Among 10 crystals that contain copper, we look for one with a transverse speed of sound of 2.84 km/s within 0.04 km/s. The transverse speed of sound is calculated for one candidate at a time with PET-OMat-S in UPET 0.3.1.

The mean atomic mass of each candidate is already known and is listed below.

```
candidate   structure  mean atomic mass (u)
CuAg2Rh        P4/mmm                 95.55
CoNi2Cu2Rh       P3m1                 67.72
Al4CuRh5       P4/mmm                 68.60
CoCu3        P6_3/mmc                 62.39
CuAg2Ir3         P3m1                142.66
Co3Cu3Sb2        Amm2                 76.37
ZnCo4CuS8       F-43m                 44.37
GaCu2BiSe4        I-4                 90.21
AlNiCu2          R-3m                 53.19
Cu4Pt            R-3m                 89.85
```

Among crystals that contain copper, a higher mean atomic mass mostly goes with a lower transverse speed of sound. This is known from earlier results. We use it to choose the next candidate. For CuAg2Ir3, the first candidate, the transverse speed of sound is 2.11 km/s. This result is too low, so the next candidate should have a lower mean atomic mass. It is CuAg2Rh, with a mean atomic mass of 95.55 u, and gives 1.98 km/s. Contrary to the expected trend, CuAg2Rh lies further from the target. The mean atomic mass alone does not decide the outcome. Since the value is too low, AlNiCu2 is taken next for its lower mean atomic mass of 53.19 u. The result is 2.71 km/s. The last two results, joined by a straight line, point to a mean atomic mass of about 45.65 u. ZnCo4CuS8 is nearest among those left (44.37 u) and gives 2.84 km/s. The crystal therefore meets the target. No further candidates were examined.